The substitution energy was to come to -1.2 eV, within 0.2 eV, for one of 8 magnesium-doped crystals. The candidates were calculated singly with LDA in the unnamed plane-wave code. The table below lists the change in volume per atom of each candidate, taken from earlier calculations.

| candidate | crystal structure | defect | change in volume (%) |
|---|---|---|---|
| ScAlGaInO6 | R3 | Mg-doped, cell of 40 atoms | -0.4 |
| Ga2InN3 | P3m1 | Mg-doped, cell of 36 atoms | -1.3 |
| LiNiCu2 | P4/mmm | Mg-doped, cell of 32 atoms | 1.5 |
| AlGaInAs3 | Cm | Mg-doped, cell of 36 atoms | 0.8 |
| AlGaBi2O6 | R3 | Mg-doped, cell of 40 atoms | -2.0 |
| Sc2InN3 | P-3m1 | Mg-doped, +3% biaxial strain in the (0001) plane, cell of 24 atoms | -0.8 |
| Ti2Ag | I4/mmm | Mg-doped, cell of 27 atoms | 0.5 |
| Ti5Al2C3 | R-3m | Mg-doped, cell of 40 atoms | 0.8 |

Previous results for magnesium-doped crystals indicated that the substitution energy mostly rose with the change in volume per atom, those with a larger change in volume per atom having a higher substitution energy. The search followed this.

The first candidate was Mg-doped Ti2Ag, with a substitution energy of 0.3 eV. Since the value exceeded the target, Mg-doped Sc2InN3, with its smaller change in volume per atom of -0.8 %, was taken next, giving -1.1 eV. The crystal sought had been found, after two runs.